Which of 10 films that contain scandium has an ionisation energy of 6.948 eV, within 0.100 eV? I calculate the ionisation energy with HSE06 in VASP 6.6.1, one candidate at a time. I used structures that had been relaxed beforehand with r2SCAN.

I list below the band gap of each candidate, as known from earlier calculations.

<table>
<tr><th>candidate</th><th>crystal structure</th><th>film</th><th>band gap (eV)</th></tr>
<tr><td>MgScGa(110)</td><td>half-Heusler</td><td>6.8 Å</td><td>0.2</td></tr>
<tr><td>ScOF(010)</td><td>P2_1/c</td><td>10.2 Å</td><td>3.5</td></tr>
<tr><td>Sc5InN6(100)</td><td>C2/m</td><td>6.8 Å</td><td>1.9</td></tr>
<tr><td>MgScGaO4(11-20)</td><td>R3m</td><td>6.6 Å</td><td>4.7</td></tr>
<tr><td>Sc5GaN6(010)</td><td>C2/m</td><td>9.4 Å</td><td>2.1</td></tr>
<tr><td>ScInO3(11-20)</td><td>R3m</td><td>3.4 Å</td><td>3.6</td></tr>
<tr><td>YScN2(100)</td><td>P4/nmm</td><td>10.1 Å</td><td>1.5</td></tr>
<tr><td>Sc3AlN4(11-20)</td><td>R-3m</td><td>7.8 Å</td><td>1.3</td></tr>
<tr><td>ScTaO4(010)</td><td>P-1</td><td>5.1 Å</td><td>3.6</td></tr>
<tr><td>ScAl5N6(010)</td><td>C2/m</td><td>13.2 Å</td><td>2.1</td></tr>
</table>

I chose candidates with this in mind: among films that contain scandium, earlier results show that the ionisation energy is mostly higher where the band gap is larger.

1. YScN2(100) comes first, and its ionisation energy is 3.561 eV.
2. Since the value is below the target, I choose MgScGaO4(11-20), whose band gap is larger at 4.7 eV. Its result is 6.888 eV.

This crystal meets the target of 6.948 eV, which ends the search.